## Crystals of space group P-3m1: identification of a crystal with a specified mean nearest-neighbour distance

Which of 11 crystals of space group P-3m1 has a mean nearest-neighbour distance of 2.69 Å, within 0.02 Å? The mean nearest-neighbour distance is calculated with vdW-DF-cx in SIESTA, one candidate at a time.

The mean atomic mass, already known, is listed for each candidate:

| candidate | mean atomic mass (u) |
|---|---|
| Cu5Au3Sn8 | 116 |
| In2Co3 | 81 |
| Lu2SeO2 | 92 |
| Cu5Au3Sb8 | 118 |
| ZrTaC2 | 74 |
| ZrTi2Pb3O9 | 64 |
| SnSeS | 77 |
| WSeS | 98 |
| MoSeS | 69 |
| In2Au3 | 164 |
| CdAuSn2 | 137 |

In earlier results for crystals of space group P-3m1, the mean nearest-neighbour distance is mostly larger where the mean atomic mass is higher. This was taken as a guide for the search among crystals of space group P-3m1.

The search begins with ZrTi2Pb3O9, which gives 2.13 Å.

To raise the value, CdAuSn2 is calculated (mean atomic mass 137 u, higher): 2.85 Å.

The target corresponds, by a straight line through the two latest results, to a mean atomic mass of about 121 u. Cu5Au3Sb8 is closest at 118 u. It gives 2.68 Å.

With this result the search ends, since this crystal is the one being looked for.